Which of 11 crystals that contain tungsten has an effective electron mass of 0.679 mₑ, within 0.030 mₑ? Effective electron mass is calculated one candidate at a time with PBE in the unnamed code.

The minimum direct gap of each candidate is known from earlier calculations.

```
candidate  structure  minimum direct gap (eV)
TiWO5           Pmma                      0.9
WSnO5           Pmm2                      1.5
HfWO5           I4mm                      1.6
WO3           P6/mmm                      1.4
CsNbWO6         Imma                      3.0
Sr2MgWO6        I4/m                      3.1
ZrGa2WO8        Amm2                      3.3
Na2WO4          Cmcm                      4.6
ZrWO5           Pmm2                      1.9
AlGaWO6      P-42_1m                      1.4
CsYWMoO8        P3m1                      4.2
```

In earlier results for crystals that contain tungsten, the effective electron mass is mostly larger when the minimum direct gap is larger. This is used to pick candidates.

1. First candidate: CsNbWO6, effective electron mass 0.746 mₑ.
2. This is too high, so a crystal with a smaller minimum direct gap is taken next: ZrWO5, whose minimum direct gap is 1.9 eV. It gives 0.674 mₑ.

This is the crystal sought, found after two runs.